SiF4 (C2/c): finding the biaxial strain in the (001) plane that gives the wanted band gap

At what biaxial strain in the (001) plane does the band gap of SiF4 (C2/c) reach 15.519 eV, within 0.005 eV? We answer this with DD-r2SCANH calculations in the unnamed plane-wave code. The crystal structures were relaxed beforehand with a different method, HSE06+D3. Only a fixed set of settings can be run: -1, 0, +1 and +2 %.

First run: at 0 %, we get 15.449 eV. Too low. We do not yet know which way the setting should move. A second run at +1 % gives 15.478 eV. The linear estimate from the last two runs is about +2.4 %. The nearest setting is +2 %. There we get 15.516 eV. The search ends here, after three runs, since this result meets the target within the tolerance.

Below is a list of every run just described, kept in the order they were carried out.

```
strain (%)	band gap (eV)
0	15.449
1	15.478
2	15.516
```